### Searching among crystals that contain cadmium for a given minimum direct gap

The question addressed here is which of 11 crystals that contain cadmium has a minimum direct gap of 2.85 eV, within 0.06 eV. The minimum direct gap is calculated with PBE in CP2K 2026.2 for one candidate at a time. The geometries were not relaxed anew here, but taken from an earlier relaxation with r2SCAN.

The mean atomic mass of each candidate is already known and is listed in the table below.

```
candidate             mean atomic mass (u)
Cd4Pb2Se3S3 (P3m1)                    99.8
Cd4CF4 (I4/mmm)                       59.7
Cd4CCl4 (I4/mmm)                      67.1
Mg3Zn2Cd3Te8 (Pm)                     97.6
MgCdHg3S5 (Imm2)                      89.9
YNbCd2O6 (Cc)                         50.3
Zn2CdHg3Se3S3 (P31m)                  98.2
ZnCdSe2 (P3m1)                        83.9
ZnCdHgS3 (Cm)                         79.1
MgCdGePbO6 (R3)                       51.3
MgCdS2 (R-3m)                         50.2
```

The choice of candidates is guided by earlier results for crystals that contain cadmium, in which the minimum direct gap is mostly smaller where the mean atomic mass is higher.

1. The search opens with Zn2CdHg3Se3S3, for which the minimum direct gap comes to 0.17 eV.
2. This falls short of the target, and the search therefore turns to a crystal with a lower mean atomic mass, namely YNbCd2O6 (50.3 u). Its result is 2.83 eV.

This crystal thus meets the target of 2.85 eV, which concludes the search.